Which of 14 crystals of space group I-4m2 has an elastic constant C13 of 67.9 GPa, within 4.0 GPa? To find out, the elastic constant C13 was calculated for one candidate after another with SevenNet-0+D3(BJ) in SevenNet. The following table shows the formation energy of each candidate, which was obtained in earlier calculations.

| candidate | formation energy (eV/atom) |
|---|---|
| ScTaSi2O8 | -3.029 |
| Ga5In2N7 | -0.405 |
| Be4CdSe5 | -0.709 |
| Hf2SiSnO8 | -2.856 |
| ZrHfGe2O8 | -2.637 |
| LaTaSi2O8 | -2.932 |
| Lu2AsPO8 | -2.829 |
| ScTaGe2O8 | -2.425 |
| CdHg4Te5 | -0.155 |
| CdHg4S5 | -0.296 |
| Al3As2P | -0.483 |
| In3As2P | -0.167 |
| ScTaSiGeO8 | -2.723 |
| HfSi2SnO8 | -2.752 |

The choice of candidates was guided by earlier results for crystals of space group I-4m2, in which a higher formation energy is mostly accompanied by a lower elastic constant C13.

The calculation for HfSi2SnO8, the first candidate, gives 142.7 GPa. Since the result is too high, I moved to Al3As2P, whose formation energy is higher at -0.483 eV/atom, and this gives 67.6 GPa. As this falls within the tolerance, this crystal is the one sought, and no further crystals were examined.